Target: a formation energy of −1.085 eV/atom, within 0.100 eV/atom, among 12 crystals that contain magnesium. Each candidate is calculated in turn using PBE in VASP.

Below is the mean nearest-neighbour distance of each candidate, taken from earlier calculations.

| candidate | structure | mean nearest-neighbour distance (Å) |
|---|---|---|
| MgTi2ZnO6 | R3 | 1.92 |
| MgMn2O4 | Fddd | 1.93 |
| Mg2Cd3S5 | R3m | 2.50 |
| Mg3ZnTeS3 | Amm2 | 2.46 |
| MgMn6Al3As3 | P-6m2 | 2.57 |
| MgO | P6_3mc | 1.99 |
| YMg4NbO8 | I-4 | 1.91 |
| Mg2Hg3Te4Se | R3m | 2.78 |
| Mg2ZnCd2Hg3Te8 | Cm | 2.80 |
| MgCu3 | Cmmm | 2.63 |
| Mg4Zn4Te5Se3 | Pm | 2.61 |
| MgCuNCl | I-4m2 | 2.12 |

In crystals that contain magnesium, as earlier results show, a higher formation energy mostly accompanies a larger mean nearest-neighbour distance. The search uses this as a guide.

A first calculation, for Mg4Zn4Te5Se3, gives −0.741 eV/atom. Too high, so the search moves to a smaller mean nearest-neighbour distance and takes Mg2Cd3S5, with 2.50 Å. The result is −0.943 eV/atom. Drawing a straight line through the last two points gives a mean nearest-neighbour distance of roughly 2.42 Å. Nearest among the rest is Mg3ZnTeS3 (2.46 Å), yielding −1.120 eV/atom. That matches the target of −1.085 eV/atom within the tolerance, so this is the crystal looked for, found after three runs.